### Search among crystals of three elements for a given transverse speed of sound

I am looking for a crystal among 11 crystals of three elements whose transverse speed of sound is 2.968 km/s, give or take 0.100 km/s. Each candidate is calculated separately with PBEsol in the unnamed code.

From earlier calculations I already have the mean nearest-neighbour distance of every candidate. They are listed here.

| candidate | mean nearest-neighbour distance (Å) |
|---|---|
| CuAuSn2 (P-6m2) | 2.636 |
| Lu2Zr2O7 (Fd-3m) | 2.116 |
| SrAgO2 (P4/mmm) | 2.230 |
| ThTiB4 (Cmmm) | 2.059 |
| Ba5SeS4 (C2/m) | 3.165 |
| TiGa2Ag (P4/mmm) | 2.774 |
| YSc4N5 (I4/mmm) | 2.209 |
| AlCu2Ag (P-3m1) | 2.583 |
| Zr3HfN4 (P4/mmm) | 2.256 |
| WSi3C4 (P3m1) | 1.901 |
| ScGaO3 (R-3) | 1.968 |

Earlier results for crystals of three elements show that those with a larger mean nearest-neighbour distance mostly have a lower transverse speed of sound. This relation guides the choice among the candidates. I began with ThTiB4. Its transverse speed of sound comes out as 4.825 km/s. Above the target, so next comes CuAuSn2, whose mean nearest-neighbour distance is larger at 2.636 Å. It gives 1.726 km/s. A straight line through the last two points gives a target mean nearest-neighbour distance of roughly 2.405 Å. Among those left, Zr3HfN4 is closest at 2.256 Å, and its result is 4.280 km/s. A straight line through the last two results puts the target at a mean nearest-neighbour distance of about 2.451 Å. Of the remaining candidates, AlCu2Ag comes nearest (2.583 Å), and it gives 2.374 km/s. Search status: ended without a candidate. The guiding rule, applied to the results so far, places the wanted mean nearest-neighbour distance between 2.256 Å and 2.583 Å. None of the candidates I have not yet tried lies in that window. For reference, the closest value I obtained was 2.374 km/s, for AlCu2Ag.